Adjusting the strain along [110] under uniaxial stress to reach a target minimum direct gap in C (diamond)

Here we search for the strain along [110] under uniaxial stress that gives C (diamond) a minimum direct gap of 5.799 eV, to within 0.020 eV. The calculations are done with r2SCAN+D3(BJ), using the unnamed code. It helps to know from the start that runs are possible only at -1.5, -1, -0.5 and 0 % and at no setting in between.

The first run, at 0 %, gives 5.912 eV.

With −0.5 %, the next run gives 5.813 eV. We chose this setting because the first run, made at one end of the range, gave a value that was too high, which leaves only the settings on one side.

This is close enough to the target of 5.799 eV, so the search ends after two runs.